# A crystal with the wanted density among crystals of space group P-6m2 that contain sulfur

We looked for a crystal with a density of 6.12 g/cm³, give or take 0.10 g/cm³, among 9 crystals of space group P-6m2 that contain sulfur. Candidates were calculated one by one with SevenNet-0 in SevenNet. We already have the mean atomic mass for all candidates, as shown here:

```
candidate  mean atomic mass (u)
Cd2SeS                    83.96
BeGa2P2S                  40.41
BeIn2P2S                  55.44
Ni2SeS                    57.10
Ti4TeS3                   51.91
GaInBi2S6                 79.49
TaInS2                    89.97
BaSrZr2S6                 59.98
NiCu2S3                   46.99
```

In earlier results for crystals of space group P-6m2 that contain sulfur, the ones with a higher mean atomic mass have mostly had a higher density too. We use this to pick the next candidate.

We start with Ti4TeS3, which gives 5.27 g/cm³. That is too low, so next comes a crystal with a higher mean atomic mass: BaSrZr2S6, at 59.98 u. It gives 3.91 g/cm³. Against the rule of thumb, BaSrZr2S6 moved the result away from the target. The mean atomic mass clearly isn't the whole story, so the search goes on. Since that is too low, we pick TaInS2, whose mean atomic mass is higher at 89.97 u. Its result is 6.92 g/cm³. Going by a linear estimate through the last two results, the target needs a mean atomic mass of about 82.00 u. Next is Cd2SeS, closest at 83.96 u, which gives 6.17 g/cm³. That fits, so the search stops with this crystal.